### Candidates from films with (010) faces with a required ionisation energy

Among 11 films with (010) faces, one with an ionisation energy of 4.4 eV (tolerance 0.2 eV) is sought. Candidates are calculated one after the other with RPBE in SIESTA. Before these calculations, all structures were relaxed with PBE.

The table below gives the band gap of the candidates, as obtained in earlier calculations.

```json
[
  {"candidate": "ScAl3Ga2N6(010)", "crystal structure": "C2/m", "film": "8.9 Å", "band gap (eV)": 0.294},
  {"candidate": "Ge2N2O(010)", "crystal structure": "Cmc2_1", "film": "11.7 Å", "band gap (eV)": 1.717},
  {"candidate": "Sc2TiSiO7(010)", "crystal structure": "Cm", "film": "4.4 Å", "band gap (eV)": 3.064},
  {"candidate": "Ba3Cd2As4(010)", "crystal structure": "C2/m", "film": "4.7 Å", "band gap (eV)": 0.632},
  {"candidate": "GaCuTeSe(010)", "crystal structure": "Cc", "film": "8.3 Å", "band gap (eV)": 1.216},
  {"candidate": "NbVO5(010)", "crystal structure": "Cm", "film": "7.5 Å", "band gap (eV)": 1.998},
  {"candidate": "GeSnN2(010)", "crystal structure": "Ima2", "film": "7.8 Å", "band gap (eV)": 1.153},
  {"candidate": "ZrO2(010)", "crystal structure": "P2_1/c", "film": "7.9 Å", "band gap (eV)": 2.332},
  {"candidate": "Na3ScCl6(010)", "crystal structure": "P2_1/c", "film": "14.4 Å", "band gap (eV)": 3.274},
  {"candidate": "YSc2N3(010)", "crystal structure": "C2/m", "film": "14.8 Å", "band gap (eV)": 0.154},
  {"candidate": "SiGeN2O(010)", "crystal structure": "Cm", "film": "9.0 Å", "band gap (eV)": 1.834}
]
```

Among films with (010) faces, a larger band gap has mostly gone together with a higher ionisation energy in earlier results. The search uses this as a guide.

The first candidate is YSc2N3(010), and its ionisation energy comes out as 2.2 eV.

Since the value is too low, the next candidate is GaCuTeSe(010), with a larger band gap of 1.216 eV. Its result is 4.8 eV.

Following a straight line through the last two results, the target should lie near a band gap of 1.053 eV. The closest remaining candidate, GeSnN2(010) at 1.153 eV, gives 4.4 eV.

This crystal therefore meets the requirement, which completes the search.